Problem: which of 9 crystals of space group I4/mcm has a band gap of 4.5 eV, within 0.2 eV? The band gap is calculated with GLLB-SC in GPAW, one candidate at a time. The crystal structures were relaxed beforehand with another method, PBEsol. The table gives the known mean atomic mass of the candidates:

\begin{tabular}{lr}
\hline
candidate & mean atomic mass (u) \\
\hline
InTlTe2 & 143.6 \\
SrHfO3 & 62.8 \\
KInTe2 & 102.3 \\
CsPbI3 & 144.2 \\
KHF2 & 19.5 \\
NaAlTe2 & 76.3 \\
RbInTe2 & 113.9 \\
CsPb2Cl5 & 90.6 \\
SrTiO3 & 36.7 \\
\hline
\end{tabular}

Guide for the choice: in earlier results for crystals of space group I4/mcm, the band gap is mostly smaller where the mean atomic mass is higher.

The search begins with KInTe2, which gives 1.8 eV. Since the value is too low, the search moves to a lower mean atomic mass. The choice is NaAlTe2 (76.3 u), which gives 2.7 eV. Next comes KHF2, whose mean atomic mass of 19.5 u is nearest to 24.3 u, where a straight line through the last two results reaches the target. It gives 13.4 eV. By a linear estimate from the last two results, the target lies at a mean atomic mass near 66.7 u. Closest among the rest is SrHfO3, at 62.8 u, which gives 7.2 eV. Based on the results so far and the search rule, the mean atomic mass of the wanted crystal should lie between 62.8 u and 76.3 u. None of the untried candidates has a value there, so the search stops without a result. The closest value, 2.7 eV, belongs to NaAlTe2.